**Choosing the biaxial strain in the (001) plane that gives Ta2O5 (Cmmm) a wanted density**

The question is at which biaxial strain in the (001) plane the density of Ta2O5 (Cmmm) reaches 7.38 g/cm³, within 0.02 g/cm³. Calculations with PET-OMAD-S in UPET answer it. The only settings that can be computed are -1.6, -0.8, 0, +0.8 and +1.6 %.

The first setting tried is +0.8 %. The calculation gives 7.49 g/cm³. The current value is too high. From physics, stretching a crystal usually lowers its density. The search therefore moves to +1.6 %. This run gives 7.38 g/cm³. The result falls inside the tolerance. The search is complete.